We want to know at which strain along [100] under uniaxial stress the mean nearest-neighbour distance of Zr2TiWSi4 (Pm) comes to 2.5156 Å, allowing a deviation of 0.0007 Å. Calculations with r2SCAN in VASP 6.6.1 give the answer. The set of allowed settings is limited to -2.4, -1.6, -0.8 and 0 %.

We start at 0 %. This gives 2.5253 Å. To correct a value that is too high, we use the fact that stretching a crystal usually moves its atoms apart. This leads to -1.6 %, and the run gives 2.5157 Å. With this result close enough to 2.5156 Å, the search ends after two runs.